### Adjustment of pressure to reach a target density in Si2N2O (Cmc2_1)

For Si2N2O (Cmc2_1), the pressure is sought at which the density equals 2.84 g/cm³ within a tolerance of 0.01 g/cm³. The density is calculated with PBEsol using VASP 6.6.1. Calculations are available only at 0, 1.5, 3 and 6 GPa.

At 6 GPa, the starting point, the calculation gives 2.93 g/cm³. Because pressure raises the density, a value that is too high points to 3 GPa as the next setting. This run gives 2.84 g/cm³. This satisfies the tolerance. The search therefore ends, having required two runs in total.